# Finding the share of N replaced by As at which InN (zinc blende) reaches a target volume per atom

At which share of N replaced by As does InN (zinc blende) attain a volume per atom of 24.47 Å³ within 0.60 Å³? I address this question with PBEsol in VASP. I could only run calculations at 0, 25, 50, 75 and 100 %, so the answer is restricted to these settings.

A first calculation at 100 % results in 28.24 Å³. My first result, obtained at one limit of the settings, exceeded the target. With only one direction left to explore, I ran 75 % next and obtained 24.49 Å³. The result agrees with 24.47 Å³ within the tolerance, which concluded the search. In total I made two runs.